**Searching among crystals of two elements for a target density**

Among 13 crystals of two elements, the aim is to find one with a density of 8.2 g/cm³, within 0.6 g/cm³, calculating one candidate at a time with PET-MAD-S 1.6 in UPET. Already known for all candidates, the mean atomic mass is collected in the table below.

| candidate | mean atomic mass (u) |
|---|---|
| SiGe5 (P2_1) | 65 |
| CaHg2 (P6/mmm) | 147 |
| LiH (rock salt) | 4 |
| ZrO2 (P4_2/mnm) | 41 |
| MgAl (R-3m) | 26 |
| NbW3 (P4/mmm) | 161 |
| Al3In (Cu3Au type) | 49 |
| Na2Cl3 (R-3c) | 30 |
| PdSb (NiAs type) | 114 |
| WO3 (P4/ncc) | 58 |
| NbW3 (Cu3Au type) | 161 |
| AlW3 (Fm-3m) | 145 |
| W3Mo (Ama2) | 162 |

Among crystals of two elements, a higher mean atomic mass has mostly gone with a higher density in earlier results, and the choice of candidates follows this.

First, MgAl is calculated, giving a density of 2.3 g/cm³. The result is too low, so the next candidate should have a higher mean atomic mass: SiGe5, at 65 u, which gives 5.3 g/cm³. Linear estimation from the last two results gives a mean atomic mass of about 103 u. Of the remaining crystals, PdSb, at 114 u, lies nearest, and it yields 9.1 g/cm³. Taken together, the three runs narrow the expected mean atomic mass of the wanted crystal to the range between 65 u and 114 u, with 8.2 g/cm³ as the aim. None of the candidates not yet tried lies in that range, so the search stops here. The closest value obtained was 9.1 g/cm³, for PdSb.